The question is which of 12 films with (11-20) faces has a density of states near the Fermi level of 0.72 states/eV per atom, to within 0.05 states/eV per atom. We answer it with PBE calculations in Quantum ESPRESSO 7.5, one candidate at a time. The following table gives the mean nearest-neighbour distance of each candidate as obtained in earlier calculations.

```
candidate          crystal structure    film  mean nearest-neighbour distance (Å)
CoNiRu(11-20)                   P3m1   6.5 Å                                2.425
NbVCN(11-20)                    P3m1   5.8 Å                                1.998
B4AsPN2(11-20)                   R3m   7.4 Å                                1.646
TiAl2CoNi2(11-20)               P3m1   8.2 Å                                2.441
NiRu(11-20)                     R-3m   9.2 Å                                2.507
TaVC2(11-20)                    R-3m   6.2 Å                                2.029
Hf2Ti2CN3(11-20)                R-3m   7.8 Å                                2.104
MoN(11-20)                  P6_3/mmc   4.3 Å                                2.070
AuPd(11-20)                     R-3m   8.6 Å                                2.791
Zr4CN3(11-20)                   R-3m   6.5 Å                                2.169
NbN(11-20)                 NiAs type  10.4 Å                                2.134
HfMoN2(11-20)                  P-6m2   5.5 Å                                2.106
```

We rely on earlier results for films with (11-20) faces, in which a larger mean nearest-neighbour distance mostly accompanies a higher density of states near the Fermi level, to select among the candidates. We start with HfMoN2(11-20), whose density of states near the Fermi level comes out at 0.25 states/eV per atom. The value falls short of the target, and we choose TiAl2CoNi2(11-20), whose mean nearest-neighbour distance is larger at 2.441 Å. It gives 0.75 states/eV per atom. This crystal is the one sought, and the search ends.